### Screening crystals that contain phosphorus for a target minimum optical phonon frequency

Search among 12 crystals that contain phosphorus for a minimum optical phonon frequency of 41 cm⁻¹, tolerance 4 cm⁻¹. Method: r2SCAN in the unnamed code, one candidate per run. From earlier calculations, the bulk modulus of every candidate is known. It is listed below.

| candidate | bulk modulus (GPa) |
|---|---|
| GaIn3SbP3 (R3m) | 63.7 |
| K4CdP2 (R-3m) | 17.7 |
| Al5InP6 (Pmm2) | 86.5 |
| Al4SbAsP2 (Pm) | 75.0 |
| AlInAsP (Pmm2) | 72.5 |
| In5As2P3 (I-4m2) | 63.8 |
| BaSrPCl (P4/mmm) | 39.4 |
| Ta2AsP (P-6m2) | 197.3 |
| Ga4SbAsP2 (Pm) | 72.2 |
| Al3As2P (P3m1) | 80.5 |
| Ba3P (P6_3/mcm) | 9.8 |
| Al2PN (R3m) | 122.0 |

Earlier results on crystals that contain phosphorus are used here. In that group, the minimum optical phonon frequency is mostly higher where the bulk modulus is higher.

1. Run 1 is Al4SbAsP2. The minimum optical phonon frequency comes out at 64 cm⁻¹.
2. Too high. Next is a crystal with a lower bulk modulus: BaSrPCl, at 39.4 GPa. It gives 44 cm⁻¹.

That matches the target of 41 cm⁻¹. This is the crystal sought.